Search over share of Mg replaced by Ni for MgTe (NiAs type). Target lattice parameter c: 5.3056 Å within 0.0600 Å. Each run is a PBEsol calculation in the unnamed plane-wave code. The choice is limited to 0, 66.7, 83.3 and 100 %. Runs at other settings are not possible.

Starting point: 66.7 %. Result: 5.5215 Å.

This is too high. One run does not show which way to go, so a second run is made at 83.3 %. It gives 5.3289 Å. This lies within the tolerance. The search ends.